Task: find the share of N replaced by P that gave AlBN2 (Pmc2_1) a lattice parameter b of 5.200 Å, to within 0.070 Å. The calculations were done with PBEsol in SIESTA. Runs could be carried out only at 0, 25, 50, 75 and 100 %, so the search was restricted to these settings.

The search started with a run at 100 %, which gave 6.259 Å. With the first run at the end of the available range and its result too high, every remaining candidate lay on one side. We took 50 % next and obtained 5.734 Å. The direction was right, though the step was too small. A run at 0 %, further along, gave 5.019 Å. With the target between the values at 0 % and 50 %, the next setting was 25 %, in between. It gave 5.387 Å. The runs for 0 % and 25 %, neighbours among the available settings, lay on either side of 5.200 Å. Both were outside the tolerance, so no setting was found. The nearer result was 5.019 Å for 0 %. Along a straight line between the two results, the target would have been reached at about 12 %.